The task is to find a crystal with a band gap of 3.06 eV, within 0.10 eV, among 11 crystals that contain indium. Each candidate is calculated separately with revTPSS in VASP 6.6.1. The crystal structures had been relaxed beforehand with a different method, PBE.

For each candidate, the mean atomic mass is known in advance, as listed below.

<table>
<tr><th>candidate</th><th>structure</th><th>mean atomic mass (u)</th></tr>
<tr><td>BaIn4Si3</td><td>P4/mmm</td><td>85.11</td></tr>
<tr><td>AlGaIn2O6</td><td>R3</td><td>42.23</td></tr>
<tr><td>InAu</td><td>P3m1</td><td>155.89</td></tr>
<tr><td>Ga2In4Sb3As3</td><td>Cm</td><td>99.06</td></tr>
<tr><td>Al3InN4</td><td>C2/m</td><td>31.47</td></tr>
<tr><td>In3Ni</td><td>C2/m</td><td>100.79</td></tr>
<tr><td>SrIn2</td><td>P6_3/mmc</td><td>105.75</td></tr>
<tr><td>GaIn2BiO6</td><td>R3</td><td>60.43</td></tr>
<tr><td>Al2GaInSb4</td><td>Cm</td><td>90.69</td></tr>
<tr><td>ScGa2InO6</td><td>R3</td><td>39.52</td></tr>
<tr><td>Ga3InP4</td><td>R3m</td><td>55.99</td></tr>
</table>

Among crystals that contain indium, a higher mean atomic mass has in earlier results mostly gone together with a smaller band gap. The search draws on this tendency.

For Ga3InP4, the first candidate, the calculation yields 1.01 eV. Too low a result points to a crystal with a lower mean atomic mass. The choice is Al3InN4, with 31.47 u. It yields 3.08 eV. The result falls within the tolerance around the target. This crystal is therefore the one looked for, found after two runs.